**Screening of crystals that contain cobalt by volume per atom**

To find which of 11 crystals that contain cobalt has a volume per atom of 13.0 Å³ within 0.2 Å³, calculations with PBE in Quantum ESPRESSO were carried out candidate by candidate.

For all candidates, the mean atomic mass is known in advance, as listed below.

| candidate | structure | mean atomic mass (u) |
|---|---|---|
| AlCo4SiO8 | F-43m | 29.91 |
| Al2CoCu | P4/mmm | 44.11 |
| TiAlCoCu | Pmmm | 49.33 |
| InCoAgPd | P3m1 | 97.01 |
| ZnCoO2 | P3m1 | 39.08 |
| Li2Co3NiO8 | R3m | 26.95 |
| TiAl2Co | R3m | 40.19 |
| NbGaCo2 | P4/mmm | 70.12 |
| CoCu2Ag3 | P4mm | 84.94 |
| Nb2AlCo | F-43m | 67.93 |
| CoO | P4_2/mmc | 37.47 |

The selection was guided by earlier results for crystals that contain cobalt, in which a higher mean atomic mass is mostly accompanied by a larger volume per atom.

First, ZnCoO2 was calculated, yielding a volume per atom of 12.1 Å³.

This result is too low, so a candidate with a higher mean atomic mass was taken next: TiAlCoCu, with a mean atomic mass of 49.33 u. It gave 13.1 Å³.

The search was accordingly concluded, this crystal being the one that was looked for.